The aim here is to identify, among 11 crystals that contain gallium, a crystal whose band gap equals 3.31 eV within 0.10 eV. Candidates are calculated one after another with PBE in SIESTA. Relaxation of the crystal structures was carried out in advance with PBEsol. For each candidate, the mean atomic mass is already available and is listed below.

| candidate | structure | mean atomic mass (u) |
|---|---|---|
| Ti3Ga2Ni3B | Amm2 | 52.2 |
| Al5Ga3N8 | Cm | 28.5 |
| AlGa2In3N6 | P3m1 | 49.6 |
| Y2AlGaPt8 | Cmmm | 152.9 |
| ScAlGa2O6 | Cm | 30.7 |
| Sc4AlGa2InN8 | P2/m | 35.8 |
| Al3GaO6 | R3 | 24.7 |
| GaInCu2O4 | P-3m1 | 47.0 |
| Ti2Ga | P6_3/mmc | 55.2 |
| Mg3GaInO6 | R3m | 32.1 |
| Ga7P3N4 | R3m | 45.5 |

Previous results for crystals that contain gallium indicate that the band gap is mostly smaller where the mean atomic mass is higher. This relation informs the selection. For GaInCu2O4, the first candidate, the calculation yields 0.49 eV. To raise the result, the search moves to a lower mean atomic mass, selecting Al3GaO6 (24.7 u). The value obtained is 4.84 eV. The last two results, joined by a straight line, point to a mean atomic mass of about 32.5 u. This is best matched among the remaining candidates by Mg3GaInO6 (32.1 u), for which the value is 2.22 eV. Being too low, this value points to a crystal with a lower mean atomic mass. Al5Ga3N8, with 28.5 u, is calculated next and gives 3.38 eV. This crystal thus satisfies the criterion, and the search ends here.